Matching a chosen volume per atom among crystals that contain tin: a worked exercise

Our target is a volume per atom of 23.8 Å³, with a tolerance of 0.6 Å³. The candidates are 11 crystals that contain tin. We compute their volumes per atom one by one with PET-OMAD-S in UPET 0.3.1. For all candidates, the mean atomic mass is known in advance. The values are as follows.

| candidate | structure | mean atomic mass (u) |
|---|---|---|
| CdAg5Sn2 | Pmm2 | 111.1 |
| Cs4SnTe4 | P-43m | 129.0 |
| SnSb | NiAs type | 120.2 |
| Ge3Sn2Te4Se | Cm | 104.5 |
| ZnSnPbS3 | I4mm | 81.2 |
| CdSn2Se2S | P3m1 | 90.0 |
| Si5Sn3 | Pmm2 | 62.1 |
| Si3Ge2SnC2 | Cmm2 | 46.5 |
| Sn3PbSe4 | Pm-3m | 109.9 |
| SnPb3Te2Se2 | Pm | 144.2 |
| SnPbBi2O6 | R32 | 84.0 |

Earlier results for crystals that contain tin show a trend. Those with a higher mean atomic mass mostly have a larger volume per atom. We use this to guide the choice. The search begins with SnSb, which gives 28.5 Å³. This is too high. So we choose a crystal with a lower mean atomic mass: Ge3Sn2Te4Se, with 104.5 u. It gives 27.5 Å³. Too high. Next comes SnPbBi2O6, with a lower mean atomic mass of 84.0 u. It yields 16.6 Å³. A straight line through the last two results puts the target at a mean atomic mass of about 97.5 u. Of the remaining crystals, CdSn2Se2S comes nearest, with 90.0 u. It gives 24.0 Å³. The value matches the target within the tolerance. This crystal is the one sought, found after four runs.